### Identifying, among crystals of space group C2/m that contain calcium, a crystal of given Young's modulus

This search looks for a crystal with a Young's modulus of 19.94 GPa, within 2.00 GPa, among 9 crystals of space group C2/m that contain calcium. Each candidate is calculated separately with PET-OMAD-S as implemented in UPET 0.3.1.

The candidates and their formation energy, known from earlier calculations, are as follows.

| candidate | formation energy (eV/atom) |
|---|---|
| Ca6InAu | -0.277 |
| SrCaCd4As4 | -0.607 |
| Ca6GaAu | -0.269 |
| SrCa5 | 0.009 |
| CaMgC2N4 | -0.808 |
| CaLaCu4Ge4 | -0.502 |
| CaMg2C3N6 | -0.772 |
| CaLaAg4Ge4 | -0.435 |
| Ca6AlAu | -0.191 |

Within crystals of space group C2/m that contain calcium, earlier results associate a higher formation energy mostly with a lower Young's modulus, which guides the choice.

Ca6GaAu is calculated first. Its Young's modulus is 32.57 GPa.

With the value too high, the next choice is Ca6AlAu, whose formation energy of -0.191 eV/atom is higher. The calculation gives 31.96 GPa.

This is above the target, so a crystal with a higher formation energy is taken next: SrCa5, with a formation energy of 0.009 eV/atom. It gives 20.70 GPa.

The result agrees with the target of 19.94 GPa within the tolerance, and this crystal is therefore the one that was sought.